The aim is to find the thickness of a film with (10-10) faces at which ZnSe (wurtzite) has a minimum direct gap of 3.909 eV, within 0.050 eV. Each run is a GLLB-SC calculation in GPAW 26.7.0. The structures used here come from an earlier relaxation with PBEsol. No settings other than 3.5, 6.9, 10.4 and 13.8 Å can be run.

Starting at 6.9 Å gives 3.268 eV.

This is under the target. A second point is needed to see which way to move, so the next run is at 13.8 Å: 2.898 eV.

The last step went in the wrong direction, so the next run is at 3.5 Å, on the other side. It gives 3.927 eV.

This is within the tolerance, and the search ends after three runs.